The aim is to find, among 8 films that contain gallium, a crystal with an electron affinity of 2.77 eV within 0.04 eV. Candidates are calculated one after another with LDA in VASP. All geometries had been relaxed with PBEsol prior to the calculations reported here.

Below, the band gap of each candidate is given as found in earlier calculations.

\begin{tabular}{lrrr}
\hline
candidate & crystal structure & film & band gap (eV) \\
\hline
AlGa2In2P5(010) & Imm2 & 6.0 Å & 0.161 \\
GaBSb2(11-20) & R3m & 8.0 Å & 0.271 \\
Ga2SbAs(11-20) & R3m & 8.3 Å & 0.676 \\
GaIn2As3(100) & I-4m2 & 8.4 Å & 0.748 \\
ScGaN2(11-20) & P3m1 & 6.7 Å & 1.983 \\
GaAgBrN(11-20) & R3m & 10.0 Å & 0.660 \\
AlGaInAs3(11-20) & P3m1 & 10.3 Å & 0.750 \\
AlGaSbAs(11-20) & P3m1 & 6.3 Å & 0.432 \\
\hline
\end{tabular}

Among films that contain gallium, a larger band gap mostly goes with a smaller electron affinity, according to earlier results. The search uses this to choose the next candidate. For AlGa2In2P5(010), the first candidate, the calculated electron affinity is 5.21 eV. To bring the value down, the search moves to a larger band gap. With 1.983 eV, ScGaN2(11-20) is chosen, and it gives 2.79 eV. With this result, the search has found its crystal after two runs.